Here we search 11 crystals that contain phosphorus for a band gap of 1.686 eV within 0.070 eV. We run revPBE calculations in ABINIT 10.8.3, one candidate after the other. The structures used here had already been relaxed with another method, PBEsol. The mean atomic mass of all candidates is known beforehand and is given in the table.

```
candidate,mean atomic mass (u)
B6P (R-3m),13.7
GaP (zinc blende),50.3
BaNi2P2O8 (R-3),34.2
Ga3In3Sb2P4 (P3m1),76.8
Al3AsP2 (Imm2),36.3
MoP (WC type),63.5
Al8Sb4AsP3 (R3m),54.4
In2AsP (P-4m2),83.9
NbP (WC type),61.9
Al2AsP (R3m),40.0
TaP (WC type),106.0
```

The search is guided by a trend seen in earlier results for crystals that contain phosphorus, where a higher mean atomic mass mostly goes with a smaller band gap. We begin with Al8Sb4AsP3, which gives 0.471 eV. The result is below the target, so the next candidate should have a lower mean atomic mass. We take B6P, whose mean atomic mass is 13.7 u, and get 2.486 eV. A linear estimate from the last two results points to a mean atomic mass near 29.9 u. The closest remaining candidate is BaNi2P2O8 (34.2 u), which gives 1.694 eV. The calculation for BaNi2P2O8 gives 1.694 eV, which meets the target. In all, the search took three runs.